We sought the shear strain between [110] and [001] at which the minimum direct gap of AlP (zinc blende) reached 3.076 eV to within 0.010 eV, using PBEsol calculations in Quantum ESPRESSO. The search was limited to the settings for which runs were possible, namely 0, +1.2, +2.4 and +3.6 %.

The first run, at 0 %, gave 3.133 eV.

With the first run at one end of the range and its value too high, the remaining settings all lay on one side. We ran +1.2 % next and obtained 3.073 eV.

It was within the tolerance, so the search stopped there.

By interpolation, the setting for exactly 3.076 eV was about +1.14 %.